**Density of LiBiO2 (P4mm) tuned by biaxial strain in the (100) plane**

Calculations with PBE+D3(BJ) in Quantum ESPRESSO 7.5 were used to find the biaxial strain in the (100) plane that brought the density of LiBiO2 (P4mm) to 7.388 g/cm³, within 0.010 g/cm³. Only the settings 0, +1.5, +3 and +4.5 % were available for runs.

The series began at +4.5 %, with a result of 7.223 g/cm³. So far the result was too low. It is known that stretching a crystal usually lowers its density. On that basis +1.5 % was chosen next. It gave 7.387 g/cm³. The result lay within the tolerance, so the search stopped there.